**Matching a target volume per atom across crystals that contain cadmium**

This search asks which of 13 crystals that contain cadmium has a volume per atom of 35.853 Å³, within 0.800 Å³. We calculate the volume per atom with PBEsol in VASP, one candidate at a time.

Each candidate comes with a known mean atomic mass, listed below.

```
candidate	mean atomic mass (u)
Cd3SbAs (Cmme)	106.8
Cs2CdPbBr3Cl3 (R-3m)	93.1
Mg2ZnCdO4 (R-3m)	36.3
Cd3Hg2SeS4 (R3m)	94.6
Mg2ZnCd4Se7 (R3m)	79.7
MnCd3As2I2 (P3m1)	99.5
CdGePbTe4 (I-4)	128.9
SrCd4Ir (Pmma)	121.6
Mg3Zn2Cd5Se4S6 (P1)	63.7
Mg2ZnCdTe4 (P-42m)	92.1
CdSn3O4 (P3m1)	66.6
ZnCd5W2N8 (P1)	69.2
SrCaCd4Sb4 (C2/m)	106.4
```

This trend holds for crystals that contain cadmium in earlier results: as the mean atomic mass gets higher, the volume per atom mostly gets larger. It guides which candidate comes next.

The search begins with Mg2ZnCd4Se7, which gives 26.770 Å³. To raise the value, the next candidate is Cd3SbAs, with a higher mean atomic mass of 106.8 u. It gives 27.428 Å³. That is too low, so the next candidate has a higher mean atomic mass: CdGePbTe4, at 128.9 u. It gives 35.846 Å³. This crystal meets the target, and the search ends.